**Tuning the lattice parameter c of NiRuGe2 (Pmn2_1) through the pressure**

To find out at which pressure the lattice parameter c of NiRuGe2 (Pmn2_1) equals 6.2684 Å to within 0.0070 Å, a series of r2SCAN calculations was run in VASP. Only the settings 0, 5, 10 and 15 GPa were available for the runs.

A first run was made at 15 GPa and gave 6.2273 Å. It is known that pressure usually shortens the lattice parameters. As the current value was too low, this pointed towards 10 GPa, and that run returned 6.2688 Å. Since this result lies within the tolerance, the search was complete after two runs.